For Ba2TaBiO6 (R-3), runs with PBEsol in VASP 6.6.1 search for the biaxial strain in the (10-10) plane that brings the strain normal to the plane to -3.6 %, within 0.3 %. At settings other than -3, -1.5, +1.5 and +3 %, no runs can be done.

Starting at -3 % yields 2.9 %.

Next is +1.5 %, chosen because a crystal that is stretched in a plane usually gets thinner across it and the value so far is too high. It gives -2.1 %.

Drawing a straight line through the last two points puts the target near +2.9 %, so +3 % comes next and gives -3.4 %.

This falls within the tolerance, so the search for -3.6 % ends with three runs.